This entry records a search for the biaxial strain in the (001) plane at which YH3 (Fm-3m) has a strain normal to the plane of 2.5 %, to within 0.4 %. All runs use AM05 in SIESTA. Only the settings -2.4, -1.2, +1.2 and +2.4 % were available for the calculations.

Starting at +2.4 %, the calculation yielded -3.6 %. Given that a crystal that is stretched in a plane usually gets thinner across it, a value that is too low indicates on which side the next setting should lie. Accordingly, +1.2 % was chosen and gave -2.2 %. The last two results, joined by a straight line, indicate roughly -2.8 %. At -2.4 %, the closest setting, the result was 4.5 %. A linear estimate from the last two results places the target near -1.3 %. The run at -1.2 %, the closest setting available, gave 2.4 %. The result agrees with the target of 2.5 % within the tolerance, so no further runs are needed. The search took four runs.